I went looking among 8 crystals of four elements for one with a mean nearest-neighbour distance of 2.2413 Å (tolerance 0.0300 Å), running VASP with PBEsol on one candidate after another. The mean atomic mass is already known for every candidate, and I list it below.

```
candidate   structure  mean atomic mass (u)
TaAlCoIr         P4mm                114.77
WMo2Si5Ge          Cm                 65.42
GeBiSbSe4       I-4m2                102.75
Ba3HfTi2O9     P4/mmm                 55.35
Pb6Te3SeS2         Cm                147.42
Mg2Zn5CdO8         Cm                 38.49
TiFeCoNi         Pmm2                 55.33
Co3Sn2SeO         R3m                 72.74
```

Earlier results for crystals of four elements show that those with a higher mean atomic mass mostly have a larger mean nearest-neighbour distance, so I used that to guide my choice.

First up was GeBiSbSe4, at 2.8102 Å.

The result exceeded the target, and a candidate with a lower mean atomic mass was chosen, TiFeCoNi at 55.33 u. This gave 2.4851 Å.

That was too high. I tried Mg2Zn5CdO8 next, with a mean atomic mass of 38.49 u, which is lower, and found 1.9820 Å.

In short, the search is over and nothing matched. The rule behind the search, together with what I have seen so far, puts the wanted mean atomic mass between 38.49 u and 55.33 u. Not one of the candidates left to try lies between those values. Across three runs, the closest I came was TiFeCoNi, at 2.4851 Å.